Finding the pressure at which LiCl (wurtzite) reaches a target band gap

Calculations with WC in Elk are used to find the pressure at which the band gap of LiCl (wurtzite) equals 5.96 eV to within 0.02 eV. Structural relaxation had already been done with PBE, and the calculations use those structures. Within this work, runs are possible at 0, 1, 2, 3 and 4 GPa and at no other settings.

At 0 GPa, the first run yields 5.79 eV. Because the opening run already used the outermost setting and came out too low, the search could move in one direction only. The next run used 1 GPa, with the result 5.90 eV. A straight line through the last two runs reaches the target at about 1.5 GPa. The nearest available setting is 2 GPa, and it gives 5.99 eV. Neither of the adjacent settings 1 GPa and 2 GPa meets the tolerance, although the target of 5.96 eV lies between their results. The closest result belongs to 2 GPa, with 5.99 eV. A linear estimate between the two puts the crossing at roughly 1.7 GPa.